**Setting the band gap of Ga2SeS (single layer) by means of share of S replaced by Te**

At which share of S replaced by Te does the band gap of Ga2SeS (single layer) come to 2.448 eV, within 0.020 eV? The search answers this with PW91 calculations in SIESTA 5.4.2. A prior relaxation with PBEsol provided the structures for these calculations. Calculations are available only at 0, 33.3, 66.7 and 100 %.

The starting point is 33.3 %. There the value is 2.388 eV. This is below the target. A second point is needed to see the trend. At 66.7 % the value is 2.118 eV. The last step went the wrong way. The next run is at 0 %, on the other side. It gives 2.440 eV. This value is close enough to the target. The search is complete.